## Search over strain along [100] under uniaxial stress for the target band gap of Sn2SeS3 (Imm2)

Runs with HSE06@PBE in GPAW determine at which strain along [100] under uniaxial stress the band gap of Sn2SeS3 (Imm2) equals 1.58 eV, within 0.01 eV. Before these calculations, we relax all crystal structures with r2SCAN. We can run calculations only at -2.4, -1.2, 0, +1.2 and +2.4 %.

The first run, at 0 %, gives 1.45 eV. The first result falls short of the target, but one point does not fix the direction. A run at -2.4 % gives 1.22 eV. From a linear estimate on the last two points, the target lies at about +1.4 %. The run at the nearest setting, +1.2 %, gives 1.55 eV. We keep the direction and extend the step to +2.4 %. The result is 1.58 eV. With the result inside the tolerance around the target of 1.58 eV, the search finishes after four runs.